We want the share of Si replaced by Ge at which CoNi2Si6 (Immm) has a lattice parameter c of 11.454 Å, give or take 0.010 Å. I used PBE in VASP to find it. Any run would have to use one of 0, 4.17, 8.33 and 16.67 %.

At 16.67 %, the first result is 11.589 Å. Since the first run already used a setting at the end of the range, there was nowhere to go but back. Its value had been too high. I moved to 4.17 %. That run gives 11.497 Å. That step went the right way but not far enough. So I went further, to 0 %. It gives 11.428 Å. So there is no setting that works. 11.454 Å lies between what 0 % and 4.17 % give, and they are adjacent. Both results are outside the tolerance. Of the two, 0 % is closer at 11.428 Å. A straight-line estimate gives about 1.6 % for the target.